Question: which thickness of a hydrogen-capped film with (110) faces brings the electron affinity of SiC (zinc blende) to 2.5 eV, within 0.1 eV? We use r2SCAN calculations in VASP to find out. The available settings are 4.6, 6.2, 7.7 and 9.2 Å. No other values can be used.

Run 1 is at 4.6 Å. We get 2.3 eV.

The result of the first run, at an end setting, is too low. This leaves settings on one side only. So 6.2 Å is the next choice. It gives 2.5 eV. This is within the tolerance, so the search ends.